**Among films with (110) faces, a crystal with the wanted work function**

One candidate at a time, PBEsol calculations in VASP give the work function of 12 films with (110) faces, with the aim of reaching 4.19 eV within 0.08 eV. The following table lists the mean nearest-neighbour distance of each candidate, taken from earlier calculations.

| candidate | crystal structure | film | mean nearest-neighbour distance (Å) |
|---|---|---|---|
| Al4Ni3Pt(110) | P4/mmm | 10.2 Å | 2.46 |
| ZrSi(110) | – | 10 Å, Si at the surface | 2.67 |
| LiPd2Ge(110) | Heusler | 10.6 Å | 2.54 |
| ScZn2Ag3(110) | – | 7 Å, Zn at the surface | 2.72 |
| Hf4NbC5(110) | I4/mmm | 6.9 Å | 2.23 |
| Mn2CoNi(110) | P4/mmm | 8.1 Å | 2.39 |
| CdAg(110) | CsCl type | 9.4 Å | 2.88 |
| SrCd(110) | CsCl type | 14.0 Å | 3.37 |
| Li(110) | – | 11 Å, Li at the surface | 3.02 |
| ZnCu(110) | CsCl type | 6.2 Å | 2.50 |
| AlCo2Pt(110) | Pmmm | 4.3 Å | 2.46 |
| AlNi(110) | CsCl type | 12.1 Å | 2.45 |

Since earlier results for films with (110) faces show that those with a larger mean nearest-neighbour distance mostly have a smaller work function, the mean nearest-neighbour distance of each candidate offered a guide to where its work function would lie.

The first candidate is ZnCu(110), and its work function comes out as 4.74 eV. The result is too high. Turning to a larger mean nearest-neighbour distance, the next candidate is ScZn2Ag3(110) (2.72 Å), which gives 4.21 eV. This is the crystal sought, since its result meets the target of 4.19 eV.